The question here is which pressure sets the lattice parameter c of BaCaZr2O6 (P4/mmm) to 8.21 Å, within 0.01 Å, and we answer it with rigid-ion Morse calculations in LAMMPS. The available settings are 0, 2.5, 5 and 10 GPa, and no others.

We start at 0 GPa and obtain 8.32 Å. The value so far is too high. Since pressure usually shortens the lattice parameters, the next run moves to 2.5 GPa, which gives 8.28 Å. From a linear estimate through the last two runs, the target lies at about 6.9 GPa. The closest setting we can use is 5 GPa, which gives 8.25 Å. The last two runs, joined by a straight line, point to about 8.3 GPa. At 10 GPa, the nearest available setting, the result is 8.19 Å. No available setting meets the target. The neighbours 5 GPa and 10 GPa bracket 8.21 Å, yet both miss it by more than the tolerance. 10 GPa comes closest, at 8.19 Å, and linear interpolation places the target near 8.3 GPa.